**The pressure required for a target density of states near the Fermi level in Ti5Te4 (I4/m)**

We sought the pressure at which the density of states near the Fermi level of Ti5Te4 (I4/m) reaches 0.74 states/eV per atom within 0.01 states/eV per atom, using PBE calculations in GPAW. Calculations are available only at the following settings: 0, 2, 4 and 8 GPa.

The search started at 0 GPa with a result of 0.78 states/eV per atom.

The first run used the extreme setting and returned a value that was too high. This left settings on a single side of it, of which 2 GPa was tried next. The result was 0.74 states/eV per atom. This agrees with the target of 0.74 states/eV per atom within the tolerance, and the search ends after two runs.